The aim is to find the biaxial strain in the (100) plane at which the in-plane stress of Cd3HgSe2S2 (Pmm2) comes to 1.157 GPa, within 0.100 GPa, using PBE+D3(BJ) calculations in CP2K 2026.2. Calculations can be carried out only at the following settings: -1.5, -0.75, +0.75 and +1.5 %.

At +0.75 %, the first run gives 0.570 GPa. Because more stretching needs more tensile stress, a value that is too low indicates which side to search next. The choice is +1.5 %, giving 1.151 GPa. That result lies within the tolerance, so the search stops here after two runs.